Which of the 9 crystals of space group Pmn2_1 has a mean nearest-neighbour distance of 2.46 Å, to within 0.02 Å? Calculations with PET-MAD-S 1.6 in UPET answer this, taking one candidate at a time. The mean atomic mass of each candidate is already known and is listed below.

| candidate | mean atomic mass (u) |
|---|---|
| TiIrSi2 | 74 |
| CaMgF4 | 23 |
| ScVGaAs | 60 |
| IrAsS | 100 |
| Si3Sn | 51 |
| InNi2Sb | 88 |
| GaAlN2 | 31 |
| ScNbB2 | 40 |
| GaAlP2 | 40 |

In earlier results for crystals of space group Pmn2_1, the mean nearest-neighbour distance mostly rises with the mean atomic mass: a higher mean atomic mass goes with a larger mean nearest-neighbour distance. The candidates are chosen accordingly.

Calculation begins with GaAlP2, which gives 2.36 Å.

Since the value lies below the target, Si3Sn is chosen for its higher mean atomic mass of 51 u. It yields 2.41 Å.

A straight line through the last two results puts the target at a mean atomic mass of about 62 u. Of the crystals left, ScVGaAs comes nearest, with 60 u, and gives 2.56 Å.

Outcome after three runs: no match. Expected range of mean atomic mass, from the results and the search rule: 51 u to 60 u. Untried candidates in this range: none. Closest result: Si3Sn, at 2.41 Å.